I searched for the strain along [001] under uniaxial stress that gave HfWO5 (Pmn2_1) a minimum direct gap of 0.945 eV within 0.006 eV, calculating each setting with revTPSS in VASP 6.6.1. The geometries came from an earlier relaxation with r2SCAN. Only the settings -1.5, -1, -0.5 and 0 % were available for runs, so I could not check anything in between.

My first run was at 0 %. It gave 1.023 eV. The result from the first run, made at an end setting, was too high. Because no setting existed past that end, the search could only continue in one direction, and -0.5 % gave 0.990 eV. A linear estimate from the previous two points gave about -1.18 %. I ran the nearest available setting, -1 %, which gave 0.958 eV. Right direction, not far enough. The next run, further along at -1.5 %, gave 0.928 eV. The target of 0.945 eV could not be reached with the available settings. It sat between the results for the adjacent settings -1.5 % and -1 %, neither of which was within the tolerance. -1 % was the closer one, at 0.958 eV, and linear interpolation suggested about -1.22 %.